TiCoSb (half-Heusler): effective electron mass as a function of share of Ti replaced by Zr

Which share of Ti replaced by Zr gives TiCoSb (half-Heusler) an effective electron mass of 1.72 mₑ? The tolerance is 0.02 mₑ. Runs with r2SCAN in VASP 6.6.1 settle this. Runs are available only at the following settings: 0, 25, 50, 75 and 100 %.

The first run, at 50 %, gives 1.81 mₑ. The value is too high. One run gives no direction. The second run, at 25 %, yields 1.91 mₑ. By a linear estimate, the target lies near 73 %. The next run uses 75 %, which is nearest. It gives 1.71 mₑ. This value counts as a match for the target of 1.72 mₑ. The search ends here.

The table below lists all runs in the order in which they were made.

```
share replaced (%),electron mass (mₑ)
50,1.81
25,1.91
75,1.71
```